## Search over share of Ga replaced by Al for a chosen density of Ga3InAs3P (Pm)

Question: at which share of Ga replaced by Al does the density of Ga3InAs3P (Pm) reach 3.977 g/cm³, within 0.060 g/cm³? Answered with PET-OMAD-S calculations in UPET. Runs are limited to 0, 33.3, 66.7 and 100 %.

The first run, at 33.3 %, gives 4.774 g/cm³.

Too high. One run does not show which way to go, so a second run is made at 0 %: 5.163 g/cm³.

Wrong direction. Next run on the other side, at 66.7 %: 4.388 g/cm³.

Right direction, not far enough. Next at 100 %: 4.002 g/cm³.

That is near enough to 3.977 g/cm³, so the search ends after four runs.

Each run from the text above is listed below in the sequence in which it was done.

| share replaced (%) | density (g/cm³) |
|---|---|
| 33.3 | 4.774 |
| 0 | 5.163 |
| 66.7 | 4.388 |
| 100 | 4.002 |